Using r2SCAN+D3(BJ) in the unnamed code, candidates from 14 crystals that contain tin are calculated one after the other until one has a density of states near the Fermi level within 0.020 states/eV per atom of 0.296 states/eV per atom.

The table below collects the volume per atom of each candidate, known from previous calculations.

| candidate | volume per atom (Å³) |
|---|---|
| Sn2Se3S (P3m1) | 24.385 |
| NbSn2SeS5 (P3m1) | 22.267 |
| NbSnS4 (P-6m2) | 20.997 |
| VSnS4 (C2/m) | 20.519 |
| LiInAuSn (F-43m) | 19.969 |
| Ti2Sn (P6_3/mmc) | 17.791 |
| In2CdSnO6 (P-6m2) | 13.622 |
| SnTeS (R3m) | 26.682 |
| LiZnAuSn (F-43m) | 17.035 |
| LiAgAuSn (F-43m) | 17.562 |
| ZnSnO2 (C2/m) | 13.012 |
| ReSnS4 (P-6m2) | 20.184 |
| Cu3Sn (P6_3/mmc) | 13.715 |
| NbSnSe2S2 (P3m1) | 22.578 |

Among crystals that contain tin, a larger volume per atom has mostly gone with a higher density of states near the Fermi level in earlier results, so the choice is made with that in mind. A first calculation on NbSnS4 returns 0.604 states/eV per atom. Too high. Next is ZnSnO2, which has a smaller volume per atom (13.012 Å³), giving 0.115 states/eV per atom. The linear estimate from the last two results is a volume per atom of about 15.968 Å³. Of the crystals left, LiZnAuSn, at 17.035 Å³, is nearest, and it gives 0.208 states/eV per atom. The two most recent results, joined by a straight line, point to a volume per atom of roughly 20.842 Å³. VSnS4, with 20.519 Å³, is the nearest remaining candidate, and its calculation gave 0.306 states/eV per atom. Close enough to 0.296 states/eV per atom. This crystal is the one, found after four runs.